Finding the share of Zr replaced by Pt for a set mean nearest-neighbour distance in Zr3Se2S4 (single layer)

The search varies the share of Zr replaced by Pt until the mean nearest-neighbour distance of Zr3Se2S4 (single layer) matches 2.4339 Å within 0.0070 Å, using r2SCAN in VASP. Runs are possible at 0, 33.3, 66.7 and 100 % only.

A first run at 0 % returns 2.5957 Å. The first result, from a setting at the end of the range, lies above the target. The remaining settings all lie on one side, and the search picks 33.3 % from them. This run returns 2.4791 Å.

The value moved toward the target without reaching it. A run further on, at 100 %, gives 2.4173 Å. The last two runs, joined by a straight line, point to about 82 %. The search takes 66.7 %, the nearest available, and obtains 2.4350 Å. This lies within the tolerance, so the search stops here.